Which of 9 crystals that contain copper has a formation energy of -0.44 eV/atom, within 0.07 eV/atom? We calculate the formation energy one candidate at a time with MACE-MPA-0 in MACE.

Earlier calculations give the mean nearest-neighbour distance of each candidate, listed below.

| candidate | structure | mean nearest-neighbour distance (Å) |
|---|---|---|
| Al2Cu2Ag2Au3 | P3m1 | 2.656 |
| CoCuSbAs | P3m1 | 2.467 |
| CrCuWS4 | P2/m | 2.298 |
| TaCuO3 | Cmcm | 1.907 |
| ScIn2Cu3O6 | P-3m1 | 1.936 |
| CoCuPt2 | P2/m | 2.659 |
| Fe2NiCu | P4/mmm | 2.508 |
| KInCu2O4 | Amm2 | 1.995 |
| AlCu2W | Heusler | 2.593 |

Earlier results for crystals that contain copper show that those with a larger mean nearest-neighbour distance mostly have a higher formation energy, which guides our choice among them.

The first candidate is TaCuO3, with a formation energy of -2.10 eV/atom. The value is too low, and Fe2NiCu, having a larger mean nearest-neighbour distance of 2.508 Å, is therefore examined. It gives 0.05 eV/atom. A linear estimate from the last two points suggests a mean nearest-neighbour distance near 2.371 Å. Of those left, CrCuWS4, at 2.298 Å, comes closest and yields -0.42 eV/atom. That matches the target of -0.44 eV/atom, so this is the crystal sought.